Setting the mean nearest-neighbour distance of SiSn (wurtzite) through the choice of strain along [1-100] under uniaxial stress

For SiSn (wurtzite), the strain along [1-100] under uniaxial stress giving a mean nearest-neighbour distance of 2.605 Å within 0.001 Å is located with GFN1-xTB calculations in tblite 0.8.0. Computations were restricted to -1, 0, +1 and +2 %.

At 0 %, the first run yields 2.612 Å. Because stretching a crystal usually moves its atoms apart, a value that is too high calls for -1 %. This gives 2.605 Å. The result matches the target of 2.605 Å within tolerance, and no further runs are needed.